# Crystals that contain titanium: identification of a crystal with a specified formation energy

Among 8 crystals that contain titanium, a crystal with a formation energy of −0.5757 eV/atom, within 0.0500 eV/atom, was sought. The formation energy was calculated for one candidate at a time with PBE in SIESTA. The candidates and their volumes per atom, as obtained in earlier calculations, are as follows.

| candidate | volume per atom (Å³) |
|---|---|
| Hf2TiWN4 (P2/m) | 10.899 |
| Ti5Si3 (P6_3/mcm) | 15.611 |
| TiNbCrN3 (Imm2) | 9.860 |
| Zr2TiNiSi4 (Pm) | 15.694 |
| ScTi6V (P-6m2) | 17.539 |
| Hf2TiNbSi4 (Pmmm) | 16.568 |
| TiZn (CsCl type) | 15.427 |
| ZrTiO4 (P2/c) | 13.172 |

Earlier results for crystals that contain titanium show that those with a larger volume per atom mostly have a higher formation energy. This trend guided the choice of candidates. The first candidate is Hf2TiNbSi4, with a formation energy of −0.4410 eV/atom. The result is too high. The next candidate, Ti5Si3, has a smaller volume per atom (15.611 Å³) and gives −0.7851 eV/atom. A straight line through the last two results puts the target at a volume per atom of about 16.193 Å³. Of the remaining candidates, Zr2TiNiSi4 (15.694 Å³) comes nearest and gives −0.6297 eV/atom. The search was stopped after three runs. According to the results so far and the rule used to select candidates, the sought crystal should have a volume per atom in the range 15.694 Å³ to 16.568 Å³. No untried candidate lies in this range, and the closest value obtained was −0.6297 eV/atom, for Zr2TiNiSi4.